The task is to find which of 14 crystals that contain magnesium has a volume per atom of 36.0 Å³, within 0.7 Å³. The volume per atom is calculated with PBE in VASP, one candidate at a time. Before any calculation, we have the mean atomic mass of each candidate, as listed below.

| candidate | structure | mean atomic mass (u) |
|---|---|---|
| KMgF3 | cubic perovskite | 24.1 |
| Dy6Mg4Ni12Pd | Im-3m | 81.9 |
| Mg3As2 | Ia-3 | 44.6 |
| MgZnGeSnO6 | R3 | 37.7 |
| MgV2O4 | spinel | 27.2 |
| MgZn4GaOs2 | R-3m | 92.0 |
| MgTiOs2C4 | P4mm | 62.6 |
| MgHg3SeS3 | R3m | 100.2 |
| LiMg2Sc3In2 | P-4m2 | 52.5 |
| Mg2ZnTe2S | P3m1 | 66.9 |
| MgNi3C | Pm-3m | 42.5 |
| MgCdSeS | Pmm2 | 61.9 |
| Mg2Cd3HgTe6 | Cm | 112.7 |
| Mg3Mn2Cd3O8 | Pmm2 | 40.5 |

The choice is guided by what earlier results show for crystals that contain magnesium: a higher mean atomic mass usually comes with a larger volume per atom.

For LiMg2Sc3In2, the first candidate, the calculation gives a volume per atom of 22.0 Å³. Too low. Following the rule of thumb, we choose MgHg3SeS3, whose mean atomic mass of 100.2 u is higher, and find 26.9 Å³. Since the value is too low, the next candidate is Mg2Cd3HgTe6, with a higher mean atomic mass of 112.7 u. Its result is 35.7 Å³. Its result lies within the tolerance of the target, so this is the crystal sought, found after three runs.